Using PBE+D3(BJ) in GPAW 26.7.0, the strain along [11-20] under uniaxial stress is varied until the mean nearest-neighbour distance of W2MoSnS8 (P3m1) lies within 0.0007 Å of 2.4440 Å. Runs are possible at -3, -2, -1 and 0 % only, so the answer has to be one of these settings.

At -2 %, the first run yields 2.4393 Å. With the value too low, the choice of the next setting follows from the fact that stretching a crystal usually moves its atoms apart. It is -1 %, with a result of 2.4441 Å.

This is within the tolerance, and the search ends after two runs. By interpolating between the runs, the setting that gives exactly 2.4440 Å comes to about -1.02 %.